The search seeks, among 9 crystals of space group P2_1/m, one with a minimum direct gap of 0.94 eV to within 0.09 eV, calculating each candidate in turn with r2SCAN+rVV10 in the unnamed plane-wave code. The mean nearest-neighbour distance of each candidate, known from earlier calculations, is listed below.

```
candidate,mean nearest-neighbour distance (Å)
SrSeO3,1.8817
V2O5,1.6894
ZnSnO2,2.0257
CdSnO2,2.1087
WMoTeS3,2.4532
PbSeO3,1.8613
MgSnO2,2.0247
YP5,2.2941
TaVO5,1.7853
```

Candidates are selected according to a trend among crystals of space group P2_1/m: earlier results show that a larger mean nearest-neighbour distance mostly goes with a smaller minimum direct gap.

TaVO5 is taken first and gives 2.11 eV. Too high, so the search turns to a larger mean nearest-neighbour distance, choosing ZnSnO2 (2.0257 Å), which gives 1.73 eV. The value is too high. YP5 is calculated next, because its mean nearest-neighbour distance of 2.2941 Å is larger. The result is 0.94 eV. The search ends here, as this crystal fulfils the requirement.